This search looks for a formation energy of -0.61 eV/atom, within 0.01 eV/atom, among 10 crystals of space group R3 that contain silicon, calculating one candidate at a time with PBEsol in the unnamed code. The table lists the known mean atomic mass of each candidate.

```
candidate  mean atomic mass (u)
CrFe3Si4                  41.48
Fe8Si7Ge                  44.75
SrSiAs                    63.54
Ru4Si3Pb                  86.97
SrSiP                     48.89
Co3NiSi4                  43.48
Co3PdSi4                  49.44
SrSiSb                    79.16
Ru4Si3C                   62.57
CoNi3Si4                  43.42
```

In earlier results for crystals of space group R3 that contain silicon, those with a higher mean atomic mass mostly have a higher formation energy. The choice of candidate follows this trend. The first candidate is SrSiSb, with a formation energy of -0.37 eV/atom. Above the target. Next is Co3PdSi4, whose mean atomic mass is lower at 49.44 u, giving -0.61 eV/atom. This crystal fits the target, and no further candidates are needed.